Of 12 crystals of space group I4/m that contain oxygen, one with a density of states near the Fermi level of 0.219 states/eV per atom, within 0.009 states/eV per atom, is sought. Each candidate is calculated in turn with PBE in the unnamed code.

The mean nearest-neighbour distance of each candidate is known from earlier calculations:

```
candidate,mean nearest-neighbour distance (Å)
Sc2AlRuO6,1.93
AlRuBi2O6,2.04
Ti4O5,2.04
Sr2RuGeO6,2.06
Sr2NbPbO6,2.15
Sr2ZrRuO6,2.14
Ca2TaRuO6,2.08
Sr2RuSnO6,2.13
La2AlRuO6,2.04
Sr2TiRuO6,2.11
Sr2TiNbO6,2.14
Sr2HfRuO6,2.14
```

In earlier results for crystals of space group I4/m that contain oxygen, the density of states near the Fermi level is mostly lower where the mean nearest-neighbour distance is larger. This is used to select among the candidates. First candidate: La2AlRuO6, with a density of states near the Fermi level of 0.440 states/eV per atom. Since the last result is too high, the next candidate has a larger mean nearest-neighbour distance: Sr2NbPbO6, at 2.15 Å, giving 0.217 states/eV per atom. The target is 0.219 states/eV per atom, and this crystal meets it. Total: two runs.